The question is which of 16 crystals of three elements has a mean nearest-neighbour distance of 1.8373 Å, within 0.0500 Å. The mean nearest-neighbour distance is calculated with PET-OMAD-S in UPET 0.3.1, one candidate at a time. The following table lists the candidates with the mean atomic mass of each, taken as known.

| candidate | structure | mean atomic mass (u) |
|---|---|---|
| CdSn5S6 | C2/m | 74.86 |
| NiCu9Pt2 | P4/mmm | 85.06 |
| Ta2MoB6 | R-3m | 58.08 |
| ZrTiO4 | I4_1/amd | 33.85 |
| In2AsP | P2_13 | 83.88 |
| SrAl2Ga2 | Imm2 | 56.21 |
| Sr2PI | R-3m | 83.28 |
| ScGaPd2 | Heusler | 81.88 |
| Li3Ag3Sn2 | Pmm2 | 72.73 |
| PdPtW | Imm2 | 161.78 |
| AlBN2 | P-4m2 | 16.45 |
| CuAg5Sn6 | R-3 | 109.60 |
| Cu2AgPt | Pmm2 | 107.51 |
| HfNF | half-Heusler | 70.50 |
| MgCdS2 | P-4m2 | 50.21 |
| In2BiSb | Pmm2 | 140.09 |

Among crystals of three elements, a higher mean atomic mass has generally gone together with a larger mean nearest-neighbour distance in earlier results, which helps to decide which candidate to try.

The crystal AlBN2 comes first, and its mean nearest-neighbour distance turns out to be 1.6928 Å. To bring the result up, a crystal with a higher mean atomic mass is needed, and ZrTiO4, with a mean atomic mass of 33.85 u, gives 1.8473 Å. The result lies within the allowed deviation from the target, and this crystal ends the search.